We have 9 crystals that contain boron to choose from. We want one with a Debye temperature of 1242.6 K, give or take 10.0 K. Each candidate is calculated in turn with PET-OMAD-S in UPET 0.3.1. For each candidate we already know the mean atomic mass. The table lists it.

| candidate | structure | mean atomic mass (u) |
|---|---|---|
| TiTa2B6 | R-3m | 53 |
| GaBSbP | P3m1 | 58 |
| BAs | zinc blende | 43 |
| AlBSbP | R3m | 48 |
| BAsO4 | I-4 | 25 |
| In3BAs4 | P-43m | 82 |
| InB2SbP2 | P3m1 | 53 |
| GaB12C2 | R-3m | 15 |
| TaNb2B6 | R-3m | 48 |

Among crystals that contain boron, a higher mean atomic mass mostly goes with a lower Debye temperature, according to earlier results. That helps us pick the next candidate.

Our first calculation is for BAs. It gives 623.8 K. That is too low. So next we pick a crystal with a lower mean atomic mass: GaB12C2, at 15 u. It gives 1246.5 K. That is close enough to 1242.6 K. This crystal is the one we wanted.